**Choosing the pressure that gives Sr2AlSbO6 (Fm-3m) a target density**

In this exercise we ask at which pressure the density of Sr2AlSbO6 (Fm-3m) reaches 5.936 g/cm³, within 0.030 g/cm³. We answer it with PET-OMAD-S calculations in UPET 0.3.1. For this exercise, a calculation can be done at 0, 5, 10, 15 and 20 GPa, but not in between or beyond these values.

Our first try is at 15 GPa, and it comes out at 6.410 g/cm³. With the result too high, we use a piece of physics: pressure raises the density. That puts the next setting at 10 GPa, and the calculation gives 6.268 g/cm³. A linear estimate from the last two runs puts the target at roughly -1.7 GPa. The nearest setting we can use is 0 GPa, which gives 5.940 g/cm³. We are done. At 0 GPa the result is 5.940 g/cm³, close enough to the target of 5.936 g/cm³, after three runs in total.